Runs with PBEsol in the unnamed plane-wave code are made on 10 crystals of space group Cm that contain selenium, one candidate at a time, to find one with a formation energy of -0.4546 eV/atom to within 0.0200 eV/atom.

Below, for each candidate, is its mean atomic mass, which is known beforehand.

| candidate | mean atomic mass (u) |
|---|---|
| ZnBe2CdTeSe3 | 70.0 |
| In3Ag5Se4 | 100.0 |
| CdCu2SnSeS3 | 66.7 |
| CaCu2SnSe3S | 69.4 |
| Cu2HgSiSeS3 | 66.4 |
| ZnCdTeSe | 96.1 |
| Zn5Se2S3 | 58.1 |
| Zn3SeS2 | 56.5 |
| Pt2TeSe2S | 118.0 |
| Ti3SeS2 | 47.8 |

For crystals of space group Cm that contain selenium, earlier data show a higher formation energy mostly accompanying a higher mean atomic mass. That trend informs which candidate comes next. The calculation for Zn5Se2S3, the first candidate, gives -0.7592 eV/atom. As the result is below the target, the next candidate should have a higher mean atomic mass. ZnBe2CdTeSe3, at 70.0 u, comes out at -0.5856 eV/atom. Since that is too low, ZnCdTeSe is run next for its higher mean atomic mass (96.1 u). It gives -0.4632 eV/atom. That is the one. Three runs in all.